Finding the biaxial strain in the (010) plane that gives B5P3N2 (Imm2) the wanted density

At which biaxial strain in the (010) plane does the density of B5P3N2 (Imm2) reach 3.03 g/cm³, within 0.01 g/cm³? We answer this with PBEsol calculations in VASP. We can run the calculations only at 0, +1, +2 and +3 %.

At 0 %, the first calculation yields 3.19 g/cm³. The current value is too high. Physics tells us that stretching a crystal usually lowers its density. On that basis we pick +2 % next and get 3.09 g/cm³. The linear estimate from the last two runs points to about +3.2 %, so we run the nearest setting, +3 %, and get 3.03 g/cm³. The result falls within the tolerance, and we stop after three runs.